Question: which of 12 crystals that contain bismuth has a volume per atom of 30.876 Å³, within 0.700 Å³? Volume per atom was calculated one candidate at a time with SCAN in VASP. The mean atomic mass of each candidate is already known:

```
candidate         structure  mean atomic mass (u)
InBi              CsCl type                 161.9
AlBiO3               I4/mcm                  56.8
LaAl2BiO6             P-3m1                  49.8
BiO2               fluorite                  80.3
BiAsSe4                  Cm                 100.0
TiBiO3     cubic perovskite                  61.0
La2AlBiO6             P-6m2                  61.0
Ba2TaBiO6              C2/m                  76.1
Sc2AlBiO6             P-6m2                  42.2
Pb11Bi                 Pmm2                 207.3
Zn2PbBiP               P4mm                 115.6
NiBi              NiAs type                 133.8
```

Previous results for crystals that contain bismuth say that a higher mean atomic mass mostly means a larger volume per atom, at least within this group. The search relies on that.

First candidate: InBi, with a volume per atom of 28.738 Å³. Too low, so next a crystal with a higher mean atomic mass: Pb11Bi (207.3 u), which gives 30.458 Å³. That is close enough to 30.876 Å³ to be within the tolerance, so this crystal is the one sought.